We want the strain along [010] under uniaxial stress that brings the volume per atom of Ga6PN5 (Cm) to 13.260 Å³. A deviation of up to 0.020 Å³ is accepted. The runs use MACE-MPA-0, in MACE. Bear in mind that the runs are limited to 0, +1.5, +3 and +4.5 %.

The first run is at 0 %. It gives 13.052 Å³. The current value is too low. It is known that stretching a crystal usually gives it more volume. This points towards +1.5 %, which gives 13.158 Å³. Fit a straight line to the last two points. It meets the target at about +2.9 %. So the next run is at +3 %, the nearest setting, and gives 13.263 Å³. This meets the target of 13.260 Å³. We stop here.